A crystal with a target minimum direct gap among crystals that contain hydrogen

The question is which of 11 crystals that contain hydrogen has a minimum direct gap within 0.100 eV of 2.390 eV. Calculations with LDA in FLEUR are made for one candidate after another. The structures were not relaxed at the level used here. They were relaxed beforehand with PBEsol.

The mean atomic mass of each candidate is already known and listed below.

\begin{tabular}{lrr}
\hline
candidate & structure & mean atomic mass (u) \\
\hline
CaH2 & Pnma & 14.03 \\
CaGaSnH & P3m1 & 57.38 \\
Li4HN & I4\_1/a & 7.13 \\
MgH2 & rutile & 8.77 \\
YbH2 & Pnma & 58.36 \\
Li4PH & I4\_1/a & 9.96 \\
Sr2PH & P3m1 & 51.81 \\
SrAlGeH & P3m1 & 47.06 \\
SrHF & half-Heusler & 35.88 \\
Li2PdH4 & I4/mmm & 17.76 \\
Mg3PH3 & Pm-3m & 15.27 \\
\hline
\end{tabular}

Earlier results for crystals that contain hydrogen point to a relation between mean atomic mass and minimum direct gap. A higher mean atomic mass mostly comes with a smaller minimum direct gap. The search is guided by this relation.

The first candidate is Li4PH. Its minimum direct gap comes out as 1.572 eV. Being below the target, this calls for a candidate with a lower mean atomic mass. Li4HN, at 7.13 u, gives 2.317 eV. The result meets the target of 2.390 eV within the tolerance. This crystal is the one sought, and the search ends after two runs.